## Films with (110) faces: a search on ionisation energy

There are 12 films with (110) faces to choose from. We want one whose ionisation energy is 6.82 eV, to within 0.10 eV. The ionisation energy is calculated for each candidate in turn, with GPAW 26.7.0 at the PBE level. The table below shows the band gap for each candidate. These values come from earlier calculations.

| candidate | crystal structure | film | band gap (eV) |
|---|---|---|---|
| Cs2GeF6(110) | Fm-3m | 6.5 Å | 5.96 |
| BeSe(110) | zinc blende | 3.7 Å | 3.47 |
| NaCl(110) | rock salt | 12.1 Å | 4.31 |
| ZrSiO4(110) | I4_1/amd | 9.4 Å | 4.17 |
| CsTlICl(110) | P4mm | 3.5 Å | 2.86 |
| HfO2(110) | I4_1/amd | 7.1 Å | 3.32 |
| LiCl(110) | rock salt | 10.7 Å | 5.16 |
| InCuTe2(110) | I-42d | 8.9 Å | 0.71 |
| ZrGeTe4(110) | Cmc2_1 | 11.5 Å | 0.48 |
| CaO(110) | rock salt | 10.2 Å | 2.21 |
| Cs2CaZnBr6(110) | Fm-3m | 15.7 Å | 2.66 |
| HfSiTe4(110) | Cmc2_1 | 3.8 Å | 1.41 |

We pick candidates using earlier results for films with (110) faces. In that group, band gaps and ionisation energies mostly rise together.

We start with CsTlICl(110). The result is 4.94 eV. Below target. The next choice is LiCl(110), with a larger band gap of 5.16 eV. Its result is 6.79 eV. This crystal matches the target within the tolerance. The search is done.